Adjustment of thickness of a film with (001) faces for a prescribed work function of Fe (bcc)

The thickness of a film with (001) faces at which the work function of Fe (bcc) comes to 3.895 eV, within 0.005 eV, is sought. Calculations were performed with PBE in VASP 6.6.1. No settings other than 4.2, 9.9, 15.6 and 21.2 Å were considered in the calculations.

A first run is made at 15.6 Å. It gives 3.879 eV.

This is too low, and the direction cannot be told from one run, so a second run is made at 4.2 Å, giving 3.801 eV.

Since the last step was in the wrong direction, the next run is made at 21.2 Å, on the opposite side. It yields 3.895 eV.

The deviation from the target is within the tolerance. The search was therefore closed.

All runs described above are listed in the table below, in the order in which they were carried out.

| thickness (Å) | work function (eV) |
|---|---|
| 15.6 | 3.879 |
| 4.2 | 3.801 |
| 21.2 | 3.895 |